For MoSi (P2_13), we want to find the share of Si replaced by Bi at which the lattice parameter a comes to 4.9349 Å, within 0.0090 Å. We answer this with calculations using PET-MAD-S 1.6 in UPET 0.3.1. Before we look for an answer, keep in mind that calculations can only be run at a fixed set of settings, namely 0, 6.25, 12.5 and 25 %.

As a starting point we choose 0 %, and the calculation gives 4.8396 Å. With 12.5 %, the next run gives 4.9311 Å. We chose this setting because the first run, made at one end of the range, gave a value that was too low, which leaves only the settings on one side. This is within the tolerance, so we stop. In total the search needed two runs.